Which share of Te replaced by S gives Cd2TeSe (R3m) the lattice parameter a we want?

At which share of Te replaced by S does the lattice parameter a of Cd2TeSe (R3m) reach 4.49 Å, within 0.01 Å? I answer this with PBE calculations in the unnamed plane-wave code. Keep in mind that the calculations cover just 0, 25, 50, 75 and 100 %. Values in between were not computed.

I begin with 75 %, which yields 4.35 Å. Since the result is too low and one run shows no direction, I add a run at 50 %. It gives 4.41 Å. A straight line through the last two runs reaches the target at about 17 %. The nearest setting available is 25 %, and it gives 4.47 Å. The direction is right but the step was not large enough. I continue to 0 % and obtain 4.53 Å. No setting reaches the target within the tolerance. The neighbouring settings 0 % and 25 % give results on either side of 4.49 Å, but neither is close enough. The closest is 25 %, with 4.47 Å. A straight line between the two results reaches 4.49 Å at about 17 %.